Adjusting the biaxial strain in its plane to obtain the required minimum direct gap in ZrHf2S6 (single layer)

Using CP2K 2026.2 with PBE, a series of runs is made to locate the biaxial strain in its plane at which the minimum direct gap of ZrHf2S6 (single layer) matches 1.314 eV to within 0.020 eV. Note on method: the structures were relaxed with PBEsol ahead of, and independently of, the calculations reported here. Calculations can be run only at the following settings: -0.75, 0, +0.75 and +1.5 %.

The first run, at -0.75 %, gives 1.197 eV. Next is 0 %, which gives 1.277 eV. It was chosen because the first run, at an extreme of the range, gave a value below the target, so only one side of the range was left to search. The step helped but fell short, and so +0.75 %, beyond it, is tried next. It gives 1.353 eV. No setting meets the tolerance. The target of 1.314 eV lies between the results for the neighbouring settings 0 % and +0.75 %, but neither is close enough. The nearer is 0 %, at 1.277 eV. A straight line between the two results reaches the target at about +0.37 %.